Matching a target volume per atom among crystals that contain cobalt

This search looked for a crystal among 10 crystals that contain cobalt whose volume per atom came to 12.6 Å³ within 0.4 Å³, calculating each candidate in turn with PBE in the unnamed plane-wave code. The known values of mean atomic mass for the candidates were:

```
candidate	structure	mean atomic mass (u)
Fe3CoGe4	R3	64.6
Co3Si2	P-3m1	46.6
Al3FeCo2	P-3m1	42.4
Co2S	P6/mmm	50.0
CoH	rock salt	30.0
Co3N2	P-3m1	41.0
CoBiC	P4/nmm	93.3
CoH4	R-3m	12.6
AlCo3	Im-3m	50.9
CoBr	P6/mmm	69.4
```

Earlier results for crystals that contain cobalt had shown that those with a higher mean atomic mass mostly had a larger volume per atom. This guided the choice of candidates.

First, CoH4 was calculated, giving 5.6 Å³. The result fell short of the target, and Al3FeCo2, whose mean atomic mass was 42.4 u, was chosen for its higher mean atomic mass. It gave 11.6 Å³. The linear estimate from the last two results pointed to a mean atomic mass of about 47.4 u, and Co3Si2, whose mean atomic mass was 46.6 u, came closest of the remaining crystals. It gave 11.6 Å³. This was too low, so a crystal with a higher mean atomic mass came next: AlCo3, with 50.9 u. It gave 13.3 Å³. The value lay above the target. Co2S, with a lower mean atomic mass of 50.0 u, was calculated next and gave 13.0 Å³. This crystal was the one sought, and no further candidates were examined.